Calculations with PBEsol in VASP are used to determine the share of Zn replaced by Mg at which Zn3CdO4 (Amm2) attains a bulk modulus of 107 GPa, to within 1 GPa. It should be kept in mind that the available settings are restricted to 0, 33.3, 66.7 and 100 %, and no calculation can be performed between or beyond them.

The search opens with a run at 0 %, which gives 119 GPa. The search began at an end of the available settings, where the result proved too high. With every remaining option on the opposite side, the natural next step was 33.3 %, and it produced 113 GPa. The last two runs, joined by a straight line, suggest that the target is reached at about 67 %. We therefore take 66.7 %, the nearest setting, and obtain 112 GPa. The last step went the right way but not far enough, so the next run goes further, to 100 %. It gives 107 GPa. The value is within the tolerance, so the search stops at this point.

A complete record of the runs, listed in the order of their execution, is given in the table below.

```
share replaced (%)  bulk modulus (GPa)
0                                  119
33.3                               113
66.7                               112
100                                107
```